Picking one of the crystals that contain aluminium by its volume per atom

The question: which of 8 crystals that contain aluminium has a volume per atom of 8.3 Å³, within 0.3 Å³? The volume per atom is calculated with WC in SIESTA, one candidate at a time.

Each candidate's mean atomic mass is known in advance, as follows:

| candidate | structure | mean atomic mass (u) |
|---|---|---|
| AlGa2SbAs2N2 | P3m1 | 58.26 |
| AlIn2N3 | C2/m | 49.77 |
| AlBN2 | P3m1 | 16.45 |
| TaNbAl6 | Cmmm | 54.47 |
| AlNi2Ge | P4/mmm | 54.25 |
| TaAl | WC type | 103.97 |
| Al2Cu | I4/mcm | 39.17 |
| AlHO2 | Pmn2_1 | 15.00 |

Among crystals that contain aluminium, a higher mean atomic mass mostly goes with a larger volume per atom. Earlier results show this. It guides which candidate to try next. The search begins with Al2Cu, which gives 14.6 Å³. Too high. The next choice is AlHO2, whose mean atomic mass is lower, at 15.00 u. Its result is 7.0 Å³. Linear estimate from the last two results: mean atomic mass about 19.13 u. Closest remaining candidate AlBN2 (16.45 u) gives 8.3 Å³. This is the crystal we wanted. No further candidates are needed.